Calculations with PBEsol in VASP 6.6.1 are used to locate the biaxial strain in the (001) plane at which the minimum direct gap of Ag5I2Cl3 (Immm) reaches 0.50 eV to within 0.01 eV. Runs are limited to 0, +1, +2 and +3 %, and no intermediate settings are available.

The initial calculation at 0 % yields 0.63 eV. At the extreme setting used first, the value was too high. Settings on one side are therefore the only ones left, and +1 % was tried next. It gave 0.58 eV. A straight line through the last two runs reaches the target at about +2.6 %. The nearest available setting is +3 %, which gives 0.49 eV. The result is within the tolerance of the target value, so no further runs are needed.